### Exercise: screening films that contain nitrogen for a target electron affinity

The task is to find, among 13 films that contain nitrogen, a crystal with an electron affinity of 3.45 eV, within 0.10 eV. The electron affinity is computed for one candidate after another, using HSEsol in VASP 6.6.1. The geometries used here come from an earlier relaxation with PBEsol.

Earlier calculations give the band gap of each candidate. The table below lists these values.

```
candidate              crystal structure                    film  band gap (eV)
LaTaN2O(110)                        Fmmm                  11.2 Å           2.11
In2PN(100)                             –   8 Å, P at the surface           1.60
Ge15As2N18(0001)                       –  8 Å, As at the surface           2.00
CaScTlN2(11-20)                      R3m                   6.8 Å           2.07
Sc5Al5In10As4N16(010)                  –  8 Å, As at the surface           1.88
YAlN2(11-20)                        P3m1                   6.9 Å           2.58
GaN(110)                               –  8 Å, Ga at the surface           0.19
ScInN2(110)                       P4/mmm                   9.1 Å           0.94
AlN(110)                       rock salt                   5.7 Å           1.94
Sn3N4(0001)                       P6_3/m                   8.6 Å           0.97
YSc2InN4(100)                      I-4m2                  11.6 Å           1.93
Y2ScGaN4(010)                         Cm                   8.1 Å           1.41
Ge15Sb2N18(0001)                       –  8 Å, Sb at the surface           1.33
```

Earlier results give us a guide for films that contain nitrogen. In them, the band gap and the electron affinity mostly move in opposite directions. So a larger band gap points to a smaller electron affinity. Step 1: calculate GaN(110). The result is 4.91 eV. The last result lies above the target. We pick ScInN2(110), since its band gap of 0.94 eV is larger. Its result is 3.40 eV. The tolerance is met. We have found the crystal after two runs.